Finding the thickness of a film with (110) faces at which InAs (zinc blende) has the wanted electron affinity

For InAs (zinc blende), the task is to tune the thickness of a film with (110) faces until the electron affinity is 4.473 eV, within 0.050 eV. Each setting is calculated with LDA in GPAW. We did not relax the structures with the same method. They had been relaxed with r2SCAN before these calculations. The available settings are 4.3, 8.6, 12.9 and 17.2 Å, and any answer must come from this list.

Our first calculation was done at 17.2 Å. It gives 4.600 eV. The first run already used the setting at the end of the range, and its value came out too high. Only settings on one side remain, so the next run used 8.6 Å, which gave 4.192 eV. The target lies between the results at 8.6 Å and 17.2 Å, so the next run is at 12.9 Å, between the two. It gives 4.456 eV. This result is inside the tolerance, so the search is complete.